**Control of the band gap of Cd2Pb3Te5 (C2/m) by share of Te replaced by Se**

We searched for the share of Te replaced by Se at which the band gap of Cd2Pb3Te5 (C2/m) equals 0.46 eV to within 0.02 eV. All runs used r2SCAN as implemented in GPAW. Only the settings 20, 60, 80 and 100 % can be computed.

We started at 20 % and obtained 0.28 eV. Starting at the limit of the range, the first run gave too low a value. The remaining settings all lie on one side of it. Of these, 80 % comes next. Its run gives 0.58 eV. A linear estimate from the last two runs places the target near 56 %. We used the nearest available setting, 60 %, and obtained 0.45 eV. This lies within the tolerance of the target value. No further runs are needed.